Search over number of layers for the ionisation energy of MoS2 (P6_3/mmc)

At which number of layers does the ionisation energy of MoS2 (P6_3/mmc) reach 5.73 eV, within 0.03 eV? Calculations with LDA in PySCF answer this. Before these calculations, all structures had been relaxed with rev-vdW-DF2. The data set covers 1, 2, 3 and 4 layers and no other settings.

The search begins at 4 layers, with a result of 5.57 eV. The first result, from an end setting, was too low. Settings on one side are all that is left. We try 2 layers next. The result is 5.73 eV. That is within the tolerance. In total the search took two runs.